At which strain along [001] under uniaxial stress does NbVMoO8 (Cm) have a volume per atom of 13.523 Å³? A deviation of up to 0.010 Å³ is accepted. The search uses r2SCAN calculations run in VASP 6.6.1. No runs can be made at settings other than -1, 0, +1 and +2 %.

The first setting is 0 %. It yields 13.435 Å³. Status: the value is too low. Known relation: stretching a crystal usually gives it more volume. Next setting: +1 %. Result: 13.529 Å³. This matches the target of 13.523 Å³ closely enough. The search ends. An exact 13.523 Å³ would follow at roughly +0.94 %, by interpolation between runs.